Task: find which of 13 crystals of space group Pm has an effective electron mass of 0.13 mₑ, within 0.01 mₑ. The effective electron mass is calculated for one candidate at a time, with r2SCAN in VASP.

From earlier calculations, the band gap of every candidate is known. It is listed below.

```
candidate       band gap (eV)
Mg3Zn3TeSe3S2            1.73
Hg2Pb6Se5S3              1.16
Si3Ge3N8                 3.87
Cd2Pb2TeSe2S             0.64
TiSi2GeO8                1.79
Al5InP4N2                0.87
GaInB2N4                 1.05
Sc3Al3GaBN8              2.72
Bi4Se4ICl3               1.78
Al4In2As5P               1.65
Mg3ZnSeS3                3.25
Zn5HgTe6                 1.19
Al5In3Sb3As2P3           0.51
```

The choice follows a trend seen in earlier results. For crystals of space group Pm, those with a larger band gap mostly have a larger effective electron mass.

We start with Cd2Pb2TeSe2S. Result: 0.20 mₑ. Too high. We choose Al5In3Sb3As2P3, with a smaller band gap of 0.51 eV. It gives 0.13 mₑ. This is the crystal that was looked for. The search ends after two runs.